# MgGeN2 (P3m1): the biaxial strain in the (0001) plane needed for a target mean nearest-neighbour distance

The aim is the biaxial strain in the (0001) plane at which the mean nearest-neighbour distance of MgGeN2 (P3m1) comes to 1.881 Å, within 0.001 Å. The runs use PBEsol in VASP 6.6.1. No setting other than -0.8, 0, +0.8 and +1.6 % can be run.

A first calculation at 0 % returns 1.875 Å. The current value is too low, and stretching a crystal usually moves its atoms apart. This points to +1.6 % as the next setting. It gives 1.887 Å. The linear estimate from the last two runs is about +0.80 %. The closest setting available is +0.8 %, which gives 1.881 Å. The result lies close enough to 1.881 Å, within the tolerance, and the search is complete.